Which of 16 crystals that contain arsenic has a band gap of 2.1 eV, within 0.2 eV? Candidates are calculated one by one with HSE06 in VASP 6.6.1. These calculations used structures already relaxed with r2SCAN. Already at hand is the mean atomic mass of every candidate:

| candidate | mean atomic mass (u) |
|---|---|
| AlGaIn2Sb3As (Amm2) | 96 |
| GaB2As2P (P3m1) | 45 |
| GaIn2Sb2As (Imm2) | 103 |
| Al3AsP2 (P-4m2) | 36 |
| Al2GaSbAs2 (I-4m2) | 66 |
| NaTaAs2 (R-3m) | 88 |
| GaInAsN (Cm) | 68 |
| Cs2AsPH4O8 (Pm) | 31 |
| AlGaIn2As4 (Cm) | 78 |
| Mo2AsP (Pmm2) | 74 |
| AlAs (rock salt) | 51 |
| Al4Cu2AsPSe4 (C222) | 55 |
| ZnInAsTe (R3m) | 96 |
| ScAsO4 (I4_1/amd) | 31 |
| ZnSnAs2 (Amm2) | 83 |
| Ga4SbAsP2 (I-42m) | 67 |

Earlier results for crystals that contain arsenic show that a higher mean atomic mass mostly goes with a smaller band gap. This guides the choice. A first run on GaIn2Sb2As returns a band gap of 0.2 eV. Below target, so AlGaIn2As4 is chosen for its lower mean atomic mass of 78 u. It yields 1.0 eV. The last two points suggest, on a straight line, a mean atomic mass of about 44 u. With 45 u, GaB2As2P is the closest remaining choice, giving 1.3 eV. Too low. A crystal with a lower mean atomic mass comes next: Al3AsP2, at 36 u. It gives 2.0 eV. This is the crystal that was looked for.